**Exercise: finding a target maximum gap near the Fermi level among arsenic-doped crystals**

Which of 11 arsenic-doped crystals has a maximum gap near the Fermi level of 0.50 eV, to within 0.02 eV? The maximum gap near the Fermi level is calculated for one candidate at a time, with PBE+D3(BJ) in the unnamed code. The table below lists the distance to the site's neighbours of every candidate, taken from earlier calculations.

\begin{tabular}{lrrr}
\hline
candidate & crystal structure & defect & mean distance to neighbours (Å) \\
\hline
WMo3S8 & Pmm2 & As-doped, cell of 24 atoms & 2.529 \\
MoSeS & R3m & As-doped, −3\% biaxial strain in the (0001) plane, cell of 36 atoms & 2.515 \\
Ga3In3Te4Se2 & Cm & As-doped, cell of 36 atoms & 2.565 \\
Al2SeS & P-6m2 & As-doped, cell of 72 atoms & 2.415 \\
AgBiP2Se6 & R-3 & As-doped, cell of 40 atoms & 2.289 \\
WSe2 & P6\_3/mmc & As-doped, −0.5\% biaxial strain in the (0001) plane, cell of 24 atoms & 2.534 \\
Mo4TeSe4S3 & Pm & As-doped, cell of 24 atoms & 2.535 \\
Mo2TeSe3 & P3m1 & As-doped, −1.5\% biaxial strain in the (0001) plane, cell of 54 atoms & 2.550 \\
W2SeS3 & P-3m1 & As-doped, cell of 36 atoms & 2.540 \\
BiSbTeSe2 & R3m & As-doped, cell of 35 atoms & 2.741 \\
W2TeSe3 & P3m1 & As-doped, cell of 24 atoms & 2.559 \\
\hline
\end{tabular}

To guide the choice, we rely on earlier results for arsenic-doped crystals: where the distance to the site's neighbours is larger, the maximum gap near the Fermi level is mostly smaller.

Our first candidate, As-doped MoSeS, gives 0.60 eV.

The value lies above the target, and the next choice is therefore As-doped Ga3In3Te4Se2, with a larger distance to the site's neighbours of 2.565 Å. Its result is 0.21 eV.

The last two results, joined by a straight line, point to a distance to the site's neighbours near 2.528 Å. We therefore try As-doped WMo3S8 (2.529 Å), the nearest remaining candidate, and obtain 0.49 eV.

This is the crystal we were looking for, so the search stops here.